The target is a band gap of 4.06 eV for BaTiO3 (R3m), with an accepted deviation of 0.01 eV. The required biaxial strain in the (0001) plane is found from a series of G0W0@LDA calculations in ABINIT. The geometries are those obtained from an earlier relaxation with r2SCAN. Calculations can be performed only at 0, +0.5, +1 and +1.5 %.

A first calculation at 0 % yields 3.93 eV. With the first run made at a limit of the range and its value too low, settings on only one side are left for consideration. +1 % is selected next. The result is 4.06 eV. This is within the tolerance around the target of 4.06 eV, and the search is ended after two runs.